# Finding the pressure that gives Ca5Se4O (I4/mmm) a chosen band gap

The aim is to find the pressure at which Ca5Se4O (I4/mmm) has a band gap of 1.554 eV, within 0.010 eV. Method: PBEsol in Quantum ESPRESSO. The available settings are 0, 2, 4 and 8 GPa, and no others can be run.

First run: 0 GPa, result 1.623 eV. Starting at the extreme setting left a value that is too high. Every remaining setting lies on one side. The next run uses 2 GPa and gives 1.558 eV. Close enough to the target. Search finished after two runs.